# Which biaxial strain in the (10-10) plane gives Ru (hcp) the wanted mean nearest-neighbour distance

This exercise finds the biaxial strain in the (10-10) plane giving Ru (hcp) a mean nearest-neighbour distance of 2.64 Å, within 0.01 Å. All runs are PBE calculations in VASP 6.6.1. The choice of settings is limited to -3, -1.5, 0, +1.5 and +3 %.

At 0 %, the first calculation yields 2.66 Å. It is known that stretching a crystal usually moves its atoms apart. The value so far is too high, so the next run uses -3 %, with a result of 2.60 Å. A straight line through the last two runs reaches the target at about -1.0 %. The nearest available setting is -1.5 %, which gives 2.63 Å. This falls within the tolerance. The search is complete after three runs.